# Finding the strain along [100] under uniaxial stress that gives HfSnO4 (Cmmm) a chosen transverse strain

This example asks at which strain along [100] under uniaxial stress the transverse strain of HfSnO4 (Cmmm) equals −0.33 %, to within 0.04 %. We answer it by calculations in VASP with PBEsol. Calculations are available only at the following settings: -2.4, -1.2, +1.2 and +2.4 %.

The first run, at −1.2 %, gives 0.20 %. The value so far is too high. Since a crystal that is stretched in one direction usually shrinks across it, the next setting should lie on the side this indicates, so we try +1.2 %. It gives −0.18 %. A linear estimate from the last two runs puts the target at about +2.1 %. The nearest setting we can use is +2.4 %, and it gives −0.34 %. This is within the tolerance of the target, so the search ends here.